Finding the biaxial strain in the (001) plane that gives Ta2O5 (Cmmm) a target volume per atom

Using rev-vdW-DF2 in CP2K, we looked for the biaxial strain in the (001) plane at which the volume per atom of Ta2O5 (Cmmm) equals 13.85 Å³ to within 0.03 Å³. Runs are only possible at the following settings: -1, -0.5, 0, +0.5 and +1 %.

A first run at -0.5 % comes out at 13.60 Å³. Our current value is too low. Physics points the way here: stretching a crystal usually gives it more volume. Following that, we moved to +0.5 % and obtained 13.86 Å³. With that, the result sits within the tolerance of the target, and the search closes after two runs. Interpolated between the runs, the setting for exactly 13.85 Å³ comes out at about +0.462 %.